Our task is to find, among 9 crystals of two elements, a crystal whose Young's modulus equals 126 GPa within 8 GPa. Calculations with PW91 in SIESTA 5.4.2 are carried out for one candidate at a time.

For each candidate, the mean nearest-neighbour distance has already been calculated. The table gives these values.

```
candidate	structure	mean nearest-neighbour distance (Å)
LiAg	CsCl type	2.7315
FeCo	CsCl type	2.4695
NbH2	fluorite	1.9751
YGa2	P6/mmm	2.6903
ZnAg	CsCl type	2.7397
TiZn	R-3m	2.7685
HfC	rock salt	2.3261
MgTe	zinc blende	2.8295
ZnO	wurtzite	1.9939
```

Among crystals of two elements, a larger mean nearest-neighbour distance has mostly gone together with a lower Young's modulus in earlier results. We use this tendency to choose among the candidates.

The first calculation, for MgTe, yields a Young's modulus of 35 GPa. As the result is too low, we proceed to YGa2, whose mean nearest-neighbour distance of 2.6903 Å is smaller. The calculation gives 126 GPa. The result matches the target of 126 GPa within the tolerance, so this is the crystal we were looking for.